This search asks which of 11 crystals that contain aluminium has a band gap of 0.903 eV, within 0.100 eV. We calculate the band gap with PBE in PySCF 2.15.1, one candidate at a time. We take the crystal structures from relaxations carried out with PBEsol.

The mean atomic mass is available in advance for every candidate and appears in the table below.

| candidate | structure | mean atomic mass (u) |
|---|---|---|
| Ga3AlN4 | Pm | 37 |
| AlInB2Sb4 | Cm | 81 |
| AlRu | CsCl type | 64 |
| AlIn3P4 | P-4m2 | 62 |
| AlGa5N6 | P3m1 | 38 |
| AlSb3P4 | P-4m2 | 65 |
| AlIn2As3 | I-4m2 | 80 |
| Al3AsP2 | Cc | 36 |
| Ti2AlRu | P4/mmm | 56 |
| Al2In2Sb3As | Pm | 90 |
| Al5InN6 | P2/m | 28 |

Among crystals that contain aluminium, a higher mean atomic mass mostly goes with a smaller band gap, according to earlier results. The search uses this to pick candidates.

1. For AlIn3P4, the first candidate, the calculation yields 1.135 eV.
2. Since the value is too high, we move to a higher mean atomic mass and calculate AlSb3P4 (65 u), which yields 0.000 eV.
3. That is too low, so the next candidate has a lower mean atomic mass: AlRu, at 64 u. It gives 0.000 eV.

The search ends without a match. The results so far and the rule that guides the search indicate that the wanted crystal should have a mean atomic mass between 62 u and 64 u, but no untried candidate falls in that range. The closest result is that of AlIn3P4, at 1.135 eV.